# Matching a target density within crystals that contain nitrogen

Using PBE in the unnamed plane-wave code, we compute the density of 15 crystals that contain nitrogen one by one until a candidate reaches 13.93 g/cm³ within 0.40 g/cm³.

We list the known mean atomic mass of the candidates below.

```
candidate,structure,mean atomic mass (u)
Hf2TaN4,Cmmm,84.85
Ta3N,P4/mmm,139.21
Ga5As3N2,C2/m,60.14
RbPd4N3,Amm2,69.15
YZnC2N2,C2/m,34.39
Hf2N,I4/mmm,123.66
Ga2N,F-43m,51.15
Ca3MgN2,R32,28.76
CrAlBN2,P4/mmm,23.56
BiN,Pmm2,111.49
ScAl2N3,P3m1,23.49
Li2MoN2,I4/mmm,27.57
VHg2N2,P-4m2,96.03
Al2GaN3,Cmc2_1,27.62
NbAl3N4,Pm-3m,28.73
```

Among crystals that contain nitrogen, earlier results indicate that the mean atomic mass and the density mostly rise together, with a higher mean atomic mass pointing to a higher density. This guides the search. Our first calculation, for Al2GaN3, gives 4.17 g/cm³. A higher mean atomic mass should raise the result, so we calculate Hf2N, with 123.66 u, and find 13.68 g/cm³. This crystal is therefore the one we look for, and the search ends.